At which pressure does the density of GdBi2IO4 (P4/mmm) reach 8.50 g/cm³, to within 0.04 g/cm³? Calculations with PET-OMat-S in UPET 0.3.1 can answer that. Not every setting is open to calculation. Runs can be carried out at 0, 2, 4 and 6 GPa only.

The search opens at 0 GPa, with a result of 8.26 g/cm³. The result so far is too low, and physics points the way: pressure raises the density. Moving accordingly to 2 GPa gives 8.52 g/cm³.

This lands close enough to the target of 8.50 g/cm³, and the search stops there. Interpolated between the calculated points, the setting for exactly 8.50 g/cm³ comes to about 1.85 GPa.